The aim is to find the strain along [0001] under uniaxial stress at which the minimum direct gap of Sc2GaIn2N5 (R3m) reaches 1.362 eV, within 0.010 eV. This is determined from PBEsol calculations in the unnamed code. The available settings are limited to 0, +1, +2 and +3 %.

The initial run is at 0 %. It gives 1.422 eV.

The first run used the setting at one end of the range. Its value was too high. Only settings on one side are left, so +1 % is next. It gives 1.365 eV. With this result the target of 1.362 eV is met within the tolerance, after two runs in total.